The aim was to identify, among 13 films that contain boron, a crystal whose ionisation energy equals 4.320 eV to within 0.100 eV. Calculations at the PBE level were run with Quantum ESPRESSO for one candidate at a time.

The mean nearest-neighbour distance of each candidate is known from earlier calculations and is listed below.

| candidate | crystal structure | film | mean nearest-neighbour distance (Å) |
|---|---|---|---|
| Ca3BN3(110) | P4/mmm | 12.6 Å | 1.895 |
| B2PN(11-20) | R3m | 8.7 Å | 1.637 |
| InBP2(11-20) | R3m | 7.4 Å | 2.096 |
| AlB3N4(11-20) | P3m1 | 4.1 Å | 1.527 |
| In2B2SbP3(11-20) | – | 7 Å, Sb at the surface | 2.158 |
| BP(10-10) | wurtzite | 11.1 Å | 1.921 |
| LiBC(11-20) | P6_3/mmc | 4.1 Å | 1.687 |
| In2B2P3N(11-20) | – | 7 Å, N at the surface | 1.912 |
| BN(10-10) | wurtzite | 15.5 Å | 1.530 |
| B4PN3(010) | Cm | 6.8 Å | 1.578 |
| LiGeBO4(100) | I-4 | 9.1 Å | 1.578 |
| NbBO4(110) | I4_1/amd | 4.4 Å | 1.585 |
| B4AsPN2(11-20) | R3m | 5.9 Å | 1.595 |

In earlier results for films that contain boron, candidates with a larger mean nearest-neighbour distance mostly showed a lower ionisation energy. The search is directed accordingly. For B4AsPN2(11-20), calculated first, the result was 5.006 eV. Since the last result was too high, a candidate with a larger mean nearest-neighbour distance was taken. For LiBC(11-20) (1.687 Å), 3.783 eV was obtained. Drawing a straight line through the previous two results pointed to a mean nearest-neighbour distance of about 1.647 Å. Among those left, B2PN(11-20) (1.637 Å) was closest. Its result was 4.860 eV. The search was ended without a match. From the results obtained so far and the rule by which the search was guided, the mean nearest-neighbour distance of the wanted crystal is expected to lie between 1.637 Å and 1.687 Å, but none of the untried candidates falls in that interval. The closest result was obtained for LiBC(11-20), with 3.783 eV.